Searching crystals of space group R32 for a chosen minimum direct gap

The task is to find a crystal with a minimum direct gap of 5.637 eV, within 0.300 eV. There are 16 crystals of space group R32 to choose from. We calculate them one by one with GLLB-SC in GPAW 26.7.0. The structures used here come from an earlier relaxation with PBE. Each candidate's mean atomic mass is known in advance. It is listed below.

| candidate | mean atomic mass (u) |
|---|---|
| ZrAl2PbO6 | 44.84 |
| Be2TlBO3F2 | 35.47 |
| RbBe2BO3F2 | 22.26 |
| SiPbO3 | 56.66 |
| PbTiO3 | 60.61 |
| SnPbO3 | 74.78 |
| ScAlO3 | 23.99 |
| SiO2 | 20.03 |
| KBe2BO3F2 | 17.10 |
| YAl2GaO6 | 30.86 |
| SnO2 | 50.24 |
| ScGaO3 | 32.54 |
| BaZrAl2O6 | 37.85 |
| SrGeO3 | 41.65 |
| ZnSnO3 | 46.42 |
| NaNO3 | 17.00 |

The mean atomic mass helps us here. In earlier results for crystals of space group R32, crystals with a higher mean atomic mass mostly had a smaller minimum direct gap.

We begin with KBe2BO3F2 and obtain 10.933 eV. This is too high. So we pick a crystal with a higher mean atomic mass: ZnSnO3, with 46.42 u. It gives 2.797 eV. The straight line through the last two results reaches the target at a mean atomic mass of about 36.19 u, and Be2TlBO3F2 (35.47 u) is closest among those left. It gives 8.358 eV. A linear estimate through the two most recent results gives a mean atomic mass of about 40.83 u. Of the candidates still available, SrGeO3 lies nearest at 41.65 u, and its result is 3.344 eV. Linear estimate puts the mean atomic mass at about 38.82 u, so BaZrAl2O6 (37.85 u) is next. It gives 5.667 eV. So this is the crystal we were looking for.